## Tuning the band gap of LaGaO3 (Imma) by biaxial strain in the (010) plane

Using Quantum ESPRESSO 7.5 with PBEsol, we searched for the biaxial strain in the (010) plane that brought the band gap of LaGaO3 (Imma) to 3.552 eV, within a tolerance of 0.008 eV. Only the settings -2.4, -1.6, -0.8 and 0 % were available for the calculations.

The first run, at 0 %, gave 3.473 eV. With the first result too low at an end of the available range, all remaining candidates lay on a single side. −1.6 % was tried next and gave 3.601 eV.

Drawing a straight line through the last two points gave an estimate of about −0.99 %. The nearest available setting was −0.8 %, which gave 3.556 eV. The result was accordingly accepted as matching the target of 3.552 eV, and the search was stopped.